### Selecting among crystals of three elements by band gap

This section identifies which of 12 crystals of three elements reaches a band gap of 4.83 eV to within 0.20 eV. Each candidate is calculated in turn with PBE in Quantum ESPRESSO. The formation energy of each candidate is known from earlier calculations and is listed below.

```
candidate,formation energy (eV/atom)
Al5GaN6 (Cm),-1.254
ZrSiO4 (F222),-2.946
Li2Hf2O5 (P4/mmm),-2.714
GaInSb2 (P3m1),-0.110
LaAlSi (P-6m2),-0.673
AgAuHg6 (R-3m),0.088
Nb2MoN3 (P-6m2),-0.872
CdHF (half-Heusler),-0.799
Ga5As2P3 (R3m),-0.389
LiGaO2 (R-3m),-1.949
Li8RhO6 (P6_3cm),-1.563
Ba2PbO4 (Pbam),-1.930
```

The choice of candidates follows a trend from earlier results for crystals of three elements: a higher formation energy mostly comes with a smaller band gap.

We start with Al5GaN6, which gives 3.55 eV.

Since the result falls short of the target, the next candidate has a lower formation energy. This is LiGaO2 (-1.949 eV/atom), which gives 3.78 eV.

Being below the target, the result calls for a lower formation energy. The next candidate, Li2Hf2O5 at -2.714 eV/atom, gives 1.83 eV.

The result for Li2Hf2O5 does not follow the expected trend and moves away from the target. The formation energy is therefore not the sole influence, and further candidates are calculated. To raise the result, we select ZrSiO4, with a lower formation energy of -2.946 eV/atom. Its value is 4.85 eV.

With a result matching 4.83 eV, this crystal is the one sought, identified after four runs.